We now use VASP and PBEsol to find out at what strain along [100] under uniaxial stress the volume per atom of Ti3VSi4 (Pmmm) comes to 13.836 Å³, allowing a tolerance of 0.008 Å³. We are limited to a fixed set of settings here, namely -2.4, -1.2, 0, +1.2 and +2.4 %, so no other values can be chosen.

Starting at -1.2 %, we obtain 13.717 Å³. With the value currently too low, we can use the fact that stretching a crystal usually gives it more volume. This points us to +1.2 %, which gives 13.804 Å³.

A straight line through the last two runs reaches the target at about +2.1 %. The nearest setting available is +2.4 %, which gives 13.834 Å³. That falls within the tolerance, and the search is complete.

The table below lists every run described above, in the order in which they were carried out.

```
strain (%),volume per atom (Å³)
-1.2,13.717
1.2,13.804
2.4,13.834
```